My question here is which of 10 crystals that contain magnesium reaches a minimum direct gap of 3.38 eV, with a tolerance of 0.20 eV. I answered it by calculating candidates one after another with revPBE in FLEUR. The geometries come from an earlier relaxation with PBE.

The table below gives the mean atomic mass of every candidate, which was known before the search began.

| candidate | mean atomic mass (u) |
|---|---|
| MgSnN2 (P-4m2) | 42.76 |
| Mg2Cd2Te3Se (Amm2) | 91.90 |
| BaMg2P2 (P-3m1) | 49.58 |
| BaMg2Bi2 (P-3m1) | 120.78 |
| MgZnSe2 (P6_3mc) | 61.91 |
| CsMgF3 (cubic perovskite) | 42.84 |
| Mg3ZnO4 (Pm-3m) | 25.29 |
| MgAgF3 (cubic perovskite) | 37.83 |
| KMgF3 (cubic perovskite) | 24.08 |
| Mg3HgO4 (Cmmm) | 42.19 |

Earlier results for crystals that contain magnesium show that those with a higher mean atomic mass mostly have a smaller minimum direct gap. I use this to guide the choice of the next candidate.

The first candidate is Mg3HgO4, with a minimum direct gap of 1.10 eV. This is too low, so I turned to a crystal with a lower mean atomic mass: Mg3ZnO4, whose mean atomic mass is 25.29 u. It gives 3.26 eV. The search is over: this is the crystal that meets the target of 3.38 eV.